# The electron affinity of films that contain aluminium: a screening

Among 9 films that contain aluminium, we look for one that reaches an electron affinity of 4.40 eV, within 0.10 eV, calculating each candidate with HSE06 in VASP. A relaxation with PBE precedes these calculations and supplies the structures. The table below lists the band gap of every candidate, taken from earlier calculations.

| candidate | crystal structure | film | band gap (eV) |
|---|---|---|---|
| AlIn4As2P3(11-20) | R3m | 8.4 Å | 1.89 |
| Al2Ga3P5(11-20) | R3m | 7.8 Å | 2.06 |
| AlGaPN(11-20) | P3m1 | 10.6 Å | 1.22 |
| ScAlO3(100) | C2/m | 12.5 Å | 6.06 |
| Al4AsP3(11-20) | R3m | 5.9 Å | 1.04 |
| Y2ScAlN4(11-20) | R3m | 8.2 Å | 1.56 |
| HfAl2PbO6(11-20) | P-3m1 | 7.0 Å | 2.86 |
| AlAs(110) | zinc blende | 4.1 Å | 2.66 |
| Al2BAs3(11-20) | P3m1 | 7.7 Å | 1.52 |

Earlier results for films that contain aluminium show that those with a larger band gap mostly have a smaller electron affinity, and this guides the choice of the next candidate.

Starting with Y2ScAlN4(11-20), we find an electron affinity of 2.00 eV.

Too low, so we pick a crystal with a smaller band gap, namely Al4AsP3(11-20) at 1.04 eV. It yields 4.94 eV.

A linear estimate gives a band gap of about 1.14 eV. AlGaPN(11-20) comes nearest among the remaining candidates, with 1.22 eV, and its result is 4.29 eV.

The search ends here without a match. The results so far, together with the rule that guides the search, place the wanted crystal at a band gap between 1.04 eV and 1.22 eV, but none of the untried candidates falls in that range. The closest result is that of AlGaPN(11-20), at 4.29 eV.